Among 10 crystals of four elements, I looked for one with an effective electron mass of 0.31 mₑ within 0.02 mₑ, calculating the effective electron mass with PBE in SIESTA for one candidate at a time. The structures used here had been relaxed with PBEsol in advance.

Table 1 lists the band gap of each candidate, taken from earlier calculations.

```
candidate	structure	band gap (eV)
HfSnPb2O6	I4/m	2.36
HfSi2GeO8	Pm	1.84
CaLaScO4	I4mm	2.44
LaYSc2O6	P4/mmm	2.60
GaIn2BN4	Pm	0.84
YAlGa2N4	Pm	1.77
ScZnAlO4	R3m	3.44
LiAgBrCl	P3m1	2.41
Hf3Ge3N4O6	Amm2	1.00
SiGeSn2O8	C2	2.68
```

For crystals of four elements, previous results indicate that the effective electron mass is mostly larger when the band gap is larger. This guided my selection.

The first candidate was LaYSc2O6, for which I obtained an effective electron mass of 0.61 mₑ.

Since the result is above the target, the next candidate was Hf3Ge3N4O6, with a smaller band gap of 1.00 eV. This gave 0.31 mₑ.

The crystal thus meets the criterion, and the search was complete after two runs.